We search among 11 crystals of space group F-43m for one with a Fermi velocity of 4.7 ×10⁵ m/s. A difference of 0.3 ×10⁵ m/s is allowed. Each candidate is calculated in turn with PBEsol in VASP 6.6.1. Below is the mean nearest-neighbour distance of each candidate, as found in earlier calculations.

| candidate | mean nearest-neighbour distance (Å) |
|---|---|
| Ag2HgSi | 2.8512 |
| MnAlFeCo | 2.4303 |
| LuYAuOs | 2.9529 |
| Li2InNi | 2.6510 |
| AlCu2Mo | 2.5837 |
| YScGaAu | 2.9937 |
| MnNiAuGe | 2.6382 |
| Mg2AuSn | 2.9804 |
| MgInAgSn | 3.0666 |
| NiAg2Sn | 2.7570 |
| TiInFeCo | 2.5851 |

Earlier results hold a useful hint for crystals of space group F-43m. Those with a larger mean nearest-neighbour distance tend to have a higher Fermi velocity. So the mean nearest-neighbour distance guides the search. We start with Mg2AuSn. The result is 9.6 ×10⁵ m/s. This lies above the target. So we move to a smaller mean nearest-neighbour distance. MnNiAuGe has 2.6382 Å and gives 4.8 ×10⁵ m/s. So this is the crystal we were looking for.